Candidates among crystals that contain silver with a prescribed bulk modulus

Among 11 crystals that contain silver, one with a bulk modulus of 60 GPa, within 4 GPa, was searched for by calculating candidates one by one with SevenNet-0 in SevenNet. Earlier calculations provide the formation energy for every candidate, as given below.

```
candidate           formation energy (eV/atom)
Ba2InAgO4 (P4/mmm)                       -1.86
AgAu3Pd2 (C2/m)                          -0.07
Ag2SiF6 (Fm-3m)                          -2.16
Na2Ag2TeSe (P4mm)                        -0.59
Zn2InAgS4 (I-42m)                        -0.61
CaAgAs (P-62m)                           -0.78
NiAgRu2 (P4mm)                            0.24
InAg2Ge (P4/mmm)                          0.10
TaNbAg2O6 (C2)                           -1.92
Co2NiAg (P4mm)                            0.19
Ta2Cu3Ag (P3m1)                           0.24
```

In earlier results for crystals that contain silver, those with a higher formation energy were mostly found to have a higher bulk modulus, and the candidates were selected accordingly.

The first candidate, NiAgRu2, gives a bulk modulus of 190 GPa. Next, Ag2SiF6 was chosen for its lower formation energy of -2.16 eV/atom, since the previous value was too high. It yields 24 GPa. Assuming a linear relation between the last two points, the target corresponds to a formation energy of roughly -1.64 eV/atom. Among the candidates left, Ba2InAgO4 is closest at -1.86 eV/atom, and it yields 71 GPa. Following the linear estimate of about -1.93 eV/atom for the formation energy, the next candidate was TaNbAg2O6 (-1.92 eV/atom), which yields 57 GPa. Since its value matches the target of 60 GPa within the tolerance, this crystal is the one that was looked for.